**Finding the right share of Sr replaced by Ca for a chosen Debye temperature in Sr (fcc)**

The goal is a Debye temperature of 178.6 K for Sr (fcc), give or take 3.0 K. The question is what share of Sr replaced by Ca gets there. We use PBE calculations in VASP 6.6.1 to find out. Runs were possible at a fixed set of settings only. These were 0, 37.5, 62.5, 75 and 100 %.

At 0 %, the calculation gives 132.4 K.

The search began at an extreme setting. The result came out too low. Only settings on one side can raise it, so 62.5 % is next. The new value is 171.9 K.

A linear estimate from the last two results points to about 73 %. We run the closest setting, 75 %, and get 186.8 K.

The search ends without a match. The target of 178.6 K lies between the results for 62.5 % and 75 %, two neighbouring settings. Neither result is within the tolerance. The closest is 62.5 %, with 171.9 K. A straight line between the two results reaches the target at about 68 %.